Finding a crystal with a given density among crystals of space group P31m

Among 11 crystals of space group P31m, the task is to identify a crystal whose density equals 5.332 g/cm³ within 0.300 g/cm³. Each candidate in turn is calculated with PET-OMAD-S in UPET 0.3.1. The known values of the mean atomic mass for the candidates are collected in the following table.

```json
[
  {"candidate": "GaIn5P6", "mean atomic mass (u)": 69.1},
  {"candidate": "Ta5NbC3", "mean atomic mass (u)": 114.9},
  {"candidate": "MgZn2Si3N6", "mean atomic mass (u)": 26.9},
  {"candidate": "GaIn5As6", "mean atomic mass (u)": 91.1},
  {"candidate": "B6Sb2PN3", "mean atomic mass (u)": 31.8},
  {"candidate": "Cd3Hg3Te2SeS3", "mean atomic mass (u)": 114.1},
  {"candidate": "Sc5AlN6", "mean atomic mass (u)": 28.0},
  {"candidate": "Ta3Nb2VN6", "mean atomic mass (u)": 72.0},
  {"candidate": "Al3GaIn2N6", "mean atomic mass (u)": 38.7},
  {"candidate": "MgZn3Cd2Se3S3", "mean atomic mass (u)": 64.9},
  {"candidate": "GaIn5N6", "mean atomic mass (u)": 60.7}
]
```

Earlier results for crystals of space group P31m indicate that a higher mean atomic mass mostly goes together with a higher density. The choice of candidates was based on this. The first calculation is made for Ta3Nb2VN6 and gives 10.874 g/cm³. As this is above the target, the next candidate is MgZn2Si3N6, whose mean atomic mass of 26.9 u is lower. Its calculation yields 4.231 g/cm³. A linear estimate from the two most recent results places the target near a mean atomic mass of 34.4 u. Among the crystals left, B6Sb2PN3, with 31.8 u, is closest and yields 4.983 g/cm³. This is too low, so a crystal with a higher mean atomic mass is tried next: GaIn5N6, whose mean atomic mass is 60.7 u. It gives 6.823 g/cm³. The last two results define a straight line that reaches the target at a mean atomic mass of about 37.3 u. Of the candidates not yet calculated, Al3GaIn2N6 (38.7 u) is closest, and its result is 5.263 g/cm³. With this result the search is complete: this crystal is the one that was looked for, and it took five runs to find it.